The question addressed here is which biaxial strain in the (001) plane gives Al2GaInO6 (Cm) a volume per atom of 11.28 Å³, with a tolerance of 0.01 Å³. The answer is obtained from MACE-MPA-0 calculations in MACE. Calculations are available only at the following settings: -0.5, 0, +0.5 and +1 %.

Starting at 0 %, the value obtained is 11.13 Å³.

At this stage the result is too low. It is known that stretching a crystal usually gives it more volume. The search therefore moves to +1 %, where the calculated value is 11.28 Å³. The deviation from 11.28 Å³ is within the tolerance. The search is therefore complete after two runs.